Calculations with PBE in CP2K were used to establish the pressure at which Na4IrO4 (I4/m) attained a lattice parameter c of 4.4667 Å, with a tolerance of 0.0100 Å. The grid of settings comprised 0, 5, 10 and 15 GPa only.

The initial setting was 0 GPa, giving 4.7363 Å.

The run so far had given a value that was too high. The next setting, 5 GPa, was taken on the side indicated because pressure usually shortens the lattice parameters. It yielded 4.6263 Å.

From the last two points, a linear estimate put the target at roughly 12.3 GPa. The closest setting, 10 GPa, was used next and gave 4.5376 Å.

A linear estimate from the last two runs placed the target near 14.0 GPa, so the next run was made at 15 GPa, the closest available setting. It gave 4.4671 Å.

The result met the target of 4.4667 Å within the tolerance, so no further runs were made.